The aim is to find, among 11 crystals that contain copper, a crystal with a volume per atom of 16.142 Å³, allowing 0.400 Å³. Calculations with PET-OMat-S in UPET 0.3.1 are done for one candidate after another.

Each candidate's mean atomic mass, known beforehand, appears in the table below.

```
candidate              mean atomic mass (u)
CoCuAg2 (P-6m2)                        84.6
CuHgTeS (R3m)                         105.9
AlNiCu (half-Heusler)                  49.7
In5Cu3 (Pm)                            95.6
Cu2Sn (P4/nmm)                         81.9
Nb2Cu3Ag (R-3m)                        80.7
Cd2Co3Cu3N2 (P-4m2)                    62.0
AlNiCu (Imm2)                          49.7
In2CuAg3Sn2 (Pm)                      106.8
LaCuAg (P-6m2)                        103.4
Cu3BiP (Pmm2)                          86.1
```

The choice of candidates is guided by earlier results for crystals that contain copper, in which a higher mean atomic mass usually came with a larger volume per atom. The search starts with Cd2Co3Cu3N2, whose volume per atom is found to be 11.884 Å³. As the value is too low, the next candidate should have a higher mean atomic mass. For Cu2Sn, with 81.9 u, the calculation gives 16.158 Å³. That crystal meets the target within the tolerance, so the search concludes here, having taken two runs.